We sought the crystal among 13 crystals that contain silver whose bulk modulus is 116.00 GPa, within 5.00 GPa. The bulk modulus was calculated for one candidate at a time with PET-MAD-S 1.6 in UPET.

The formation energy of each candidate is known from earlier calculations and is listed below.

```
candidate            formation energy (eV/atom)
Ti2Ag5F13 (C2/m)                         -2.432
AgAu3 (Cu3Au type)                       -0.031
AgMo (Cmmm)                               0.564
AlCdAgTe3 (Cm)                           -0.479
Rb2AgBiCl6 (P4/mmm)                      -1.490
Cu3Ag2PdSn2 (Pm)                         -0.014
InCd2AgS4 (Pmn2_1)                       -0.713
InAg2Au (P-3m1)                           0.002
CuAgIrRu (P3m1)                           0.167
Ca2ZnAg (Amm2)                           -0.286
Li4Mg8Ga3Ag (Pm-3m)                      -0.210
CuAgSn (I4/mmm)                           0.093
MgAgP (P4/nmm)                           -0.354
```

Among crystals that contain silver, a higher formation energy mostly goes with a higher bulk modulus, according to earlier results. We use this to guide the search.

The first calculation, for AgMo, gave 154.63 GPa.

The value was too high. The next candidate, AgAu3, has a lower formation energy of -0.031 eV/atom, and it gave 113.41 GPa.

It is therefore the crystal that was looked for. The search required two runs.